From 11 films that contain carbon, find one with an electron affinity of 1.92 eV, to within 0.10 eV. Candidates are calculated singly with WC in SIESTA 5.4.2. All structures come from an earlier relaxation with PBE, a different method. Known band gaps of the candidates, from earlier calculations, are listed below.

| candidate | crystal structure | film | band gap (eV) |
|---|---|---|---|
| Si4Ge2SnC3(11-20) | R3m | 3.5 Å | 0.57 |
| KCaCO3F(11-20) | P-6m2 | 5.2 Å | 4.39 |
| In2CO(11-20) | R3m | 3.7 Å | 0.45 |
| CaBe2CS(11-20) | P3m1 | 5.1 Å | 1.18 |
| SiC(10-10) | P6_3mc | 5.4 Å, H-capped | 3.11 |
| HgSnCO(11-20) | R3m | 14.5 Å | 0.24 |
| TiSiC2(11-20) | P3m1 | 6.4 Å | 0.84 |
| SnC(110) | zinc blende | 9.0 Å, H-capped | 1.76 |
| HfSiC2(11-20) | R3m | 9.9 Å | 0.75 |
| Si2GeC(11-20) | R3m | 3.5 Å | 0.60 |
| Si2Ge2SnC(100) | Imm2 | 3.8 Å | 0.81 |

For films that contain carbon, earlier results suggest that a larger band gap mostly comes with a smaller electron affinity. The candidates are picked with this in mind. For Si2Ge2SnC(100), the first candidate, the calculation gives 4.05 eV. To bring the value down, SiC(10-10) is taken next, since its band gap is larger (3.11 eV). The result is 1.98 eV. Since this result meets the target within the tolerance, this crystal is the answer.